### ScInN2 (P4/mmm): finding the strain along [110] under uniaxial stress that gives a chosen maximum zone-centre phonon frequency without LO shift

Which strain along [110] under uniaxial stress brings the maximum zone-centre phonon frequency without LO shift of ScInN2 (P4/mmm) to 513.4 cm⁻¹, within 0.5 cm⁻¹? Calculations with PET-MAD-S 1.6, carried out in UPET, settle this. Runs are possible at -1, -0.5, 0, +0.5 and +1 % and at no other setting.

The search starts at 0 %, where the value is 518.6 cm⁻¹. The value exceeds the target. To learn the direction, we try -1 %, which gives 513.2 cm⁻¹. The result falls within the tolerance around the target. The search is complete after two runs.